Target: a formation energy of -0.861 eV/atom, within 0.050 eV/atom, for one of 15 crystals that contain indium. Calculations are done one at a time with PET-OMAD-S in UPET 0.3.1. Already available for all candidates is the mean atomic mass:

| candidate | mean atomic mass (u) |
|---|---|
| Ga5In2Sb5P2 (Cm) | 89 |
| AlIn4BAs6 (C222) | 79 |
| AlGaIn6Se8 (P-42m) | 89 |
| Cs2LiInI6 (P4/mmm) | 115 |
| InAuS2 (I-42d) | 94 |
| TiIn (P4/mmm) | 81 |
| InSbSe3 (R3m) | 95 |
| GaIn2 (I4/mmm) | 100 |
| Al2In2Sb3As (Pm) | 90 |
| Sc4AlInN6 (Pmmn) | 34 |
| Ga2In3Sb4N (R3m) | 98 |
| AlIn3Sb3P (Pmm2) | 96 |
| GaInSeS (P2_1) | 74 |
| Al2GaInN4 (P2/m) | 37 |
| GaInTeS (Pmn2_1) | 86 |

Choice of candidate uses a trend from earlier results: among crystals that contain indium, those with a higher mean atomic mass mostly have a higher formation energy. For GaIn2, taken first, the formation energy is 0.037 eV/atom. To bring the value down, Al2GaInN4 is chosen (mean atomic mass 37 u, lower). Result: -0.588 eV/atom. The result is above target. Next comes Sc4AlInN6, whose mean atomic mass is lower at 34 u, and it gives -1.512 eV/atom. Search ends without a match. From the results so far and the rule guiding the search, the wanted crystal should have a mean atomic mass between 34 u and 37 u, but none of the untried candidates falls in that range. Closest result: Al2GaInN4, with -0.588 eV/atom. Total: three runs.